Of 16 crystals that contain fluorine, one is sought whose band gap is 7.550 eV, within 0.300 eV. Runs use PBEsol in FLEUR MaX-R8.1, one candidate after another. Before these calculations, each structure was relaxed using LDA. The table lists the mean atomic mass of each candidate, which is already known.

| candidate | mean atomic mass (u) |
|---|---|
| Ag2F (CdI2 type) | 78.25 |
| Cu2Ag2PF (P4mm) | 65.47 |
| ZrClF (P6_3/mmc) | 48.56 |
| TaVF (Cm) | 83.63 |
| LiF (rock salt) | 12.97 |
| RbMnF3 (cubic perovskite) | 39.48 |
| Cs2RbYF6 (Fm-3m) | 55.42 |
| NaF (P6_3/mmc) | 20.99 |
| RbCdF3 (cubic perovskite) | 50.97 |
| BaCuTeF (P4/nmm) | 86.87 |
| Cs2LiYF6 (Fm-3m) | 47.57 |
| SrF2 (fluorite) | 41.87 |
| RbMgF3 (cubic perovskite) | 33.35 |
| Ba2ScGaO4F2 (I4/mmm) | 49.13 |
| Cd2HgF6 (Immm) | 59.93 |
| KHF2 (I4/mcm) | 19.53 |

In earlier results for crystals that contain fluorine, the band gap was mostly smaller where the mean atomic mass was higher. This rule, limited to crystals that contain fluorine, informs the selection.

For Cd2HgF6, the first candidate, the band gap is 1.927 eV.

Below the target, so the search moves to a lower mean atomic mass. NaF, with 20.99 u, gives 5.782 eV.

That is too low, so next comes a crystal with a lower mean atomic mass: LiF, at 12.97 u. It gives 9.778 eV.

On a linear estimate the target needs a mean atomic mass of about 17.44 u. Among the remaining candidates, KHF2 is closest at 19.53 u. Its result is 7.497 eV.

This is the crystal in question, and the search ends.